Al3P2N (C222): choosing the strain along [100] under uniaxial stress to reach a target uniaxial stress

The question here is at which strain along [100] under uniaxial stress the uniaxial stress of Al3P2N (C222) reaches 2.284 GPa, within 0.200 GPa. We answer it with PBEsol calculations in VASP 6.6.1. We can run the calculation at -2, -1, +1 and +2 %, and at no other setting.

The first run, at −1 %, gives −1.070 GPa. The result so far is too low, and more stretching needs more tensile stress. On that basis the search continues with +1 %, which returns 1.125 GPa. Following a straight line through the last two runs leads to roughly +2.1 %. The closest available setting, +2 %, yields 2.308 GPa. This is within the tolerance, so the search ends here.